**Screening of crystals that contain indium by formation energy**

The task is to find which of 13 crystals that contain indium has a formation energy of −0.47 eV/atom, within 0.05 eV/atom. The formation energy is calculated for one candidate at a time with WC in SIESTA 5.4.2. The candidates and their mean nearest-neighbour distance, as obtained in earlier calculations, are as follows.

```
candidate,structure,mean nearest-neighbour distance (Å)
InCuSn2,P-3m1,2.753
GaIn2SbAs2,Imm2,2.569
GaIn3Te2Se2,F222,2.890
Ga2InAs2P,P3m1,2.451
Al3InP4,P-43m,2.407
Sc5InN6,Cm,2.135
CuInS2,I-42d,2.348
InAg2Au,Heusler,2.857
GaIn2Cu3O6,C2/m,1.912
In4AuPd,P4/mmm,2.791
InCuAg2,P3m1,2.758
Ga5InAs3P3,P3m1,2.421
In2AgGe2,I4_1/amd,2.796
```

In earlier work on crystals that contain indium, crystals with a larger mean nearest-neighbour distance have mostly shown a higher formation energy. The next candidate is chosen with this in mind.

First, In2AgGe2 was calculated, giving 0.17 eV/atom. The value lies above the target. The next calculation was for Ga2InAs2P, which has a smaller mean nearest-neighbour distance (2.451 Å), and the result was −0.29 eV/atom. A linear estimate from the last two results placed the target at a mean nearest-neighbour distance of about 2.316 Å. The nearest candidate left was CuInS2 (2.348 Å), which gave −0.50 eV/atom. This identifies the crystal in question, and no further candidates were examined.